Looking through crystals that contain potassium for a set value of formation energy

Runs with PBE in the unnamed plane-wave code are made on 9 crystals that contain potassium, one candidate at a time, to find one with a formation energy of -1.9083 eV/atom to within 0.0600 eV/atom. For each candidate, the volume per atom from previous calculations is listed below.

```
candidate             volume per atom (Å³)
K2NaAlP2 (Ibam)                      25.76
RbKCu2O3 (R-3m)                      25.44
Rb3KNi2O4 (Amm2)                     23.04
KGdIr2Se6 (P4/mmm)                   23.90
KIn2AgS4 (I-4)                       28.02
K2La2Zr3SnO12 (I4mm)                 14.21
KNb2BiO6 (Fm-3m)                     13.33
RbK5S6 (Amm2)                        32.20
K2PdBr4 (P4/mmm)                     35.99
```

The choice is steered by earlier results for crystals that contain potassium, in which volume per atom and formation energy mostly rise together, a larger volume per atom going with a higher formation energy.

First up is KIn2AgS4, which gives -0.6439 eV/atom. Too high. Moving to a smaller volume per atom, we try K2La2Zr3SnO12 (14.21 Å³), which gives -2.9126 eV/atom. The last two results, joined by a straight line, point to a volume per atom of about 20.32 Å³. Running Rb3KNi2O4 (23.04 Å³), the nearest remaining, gives -1.1362 eV/atom. Stopping here. The target was -1.9083 eV/atom, and the results together with the guiding rule put the volume per atom between 14.21 Å³ and 23.04 Å³. No candidate still to be tried falls within that window. The nearest we got was Rb3KNi2O4's value of -1.1362 eV/atom.